Finding the pressure that gives Mo (bcc) a target Fermi velocity

The task is to find the pressure at which Mo (bcc) has a Fermi velocity of 8.15 ×10⁵ m/s, within 0.01 ×10⁵ m/s. Calculations with LAK in VASP provide the answer. You can run the calculation only at 0, 1.5, 3 and 6 GPa.

The search begins at 0 GPa, which gives 8.10 ×10⁵ m/s. The first value is too low, and the setting behind it already lies at the edge of the range. The remaining candidates all lie on one side, and 3 GPa comes next. It yields 8.19 ×10⁵ m/s.

The last two runs, joined by a straight line, suggest about 1.7 GPa. The closest available choice is 1.5 GPa, and it yields 8.15 ×10⁵ m/s. The value is within the tolerance, and the search ends after three runs.

All runs from the steps above appear in the next table, in the order in which they were made.

```
pressure (GPa)	mean Fermi velocity (×10⁵ m/s)
0	8.10
3	8.19
1.5	8.15
```